The question is which of 10 elemental crystals reaches an entropy at 298 K of 21 J/(K·mol of atoms), within 1 J/(K·mol of atoms). Candidates are calculated one after another using r2SCAN in VASP 6.6.1.

Earlier calculations give the volume per atom of every candidate:

| candidate | structure | volume per atom (Å³) |
|---|---|---|
| Os | hcp | 14.0 |
| Ru | hcp | 13.5 |
| Rh | fcc | 13.8 |
| Te | P3_121 | 36.1 |
| Nb | bcc | 18.3 |
| Pt | fcc | 15.3 |
| Au | fcc | 17.6 |
| Re | hcp | 14.7 |
| Cr | bcc | 11.2 |
| Mo | bcc | 15.7 |

Earlier results for elemental crystals show that those with a larger volume per atom mostly have a higher entropy at 298 K. This guides the choice. The search begins with Re, whose entropy at 298 K is 37 J/(K·mol of atoms). The value lies above the target. A smaller volume per atom is called for, and Cr, at 11.2 Å³, gives 22 J/(K·mol of atoms). This is the crystal sought, and the search ends.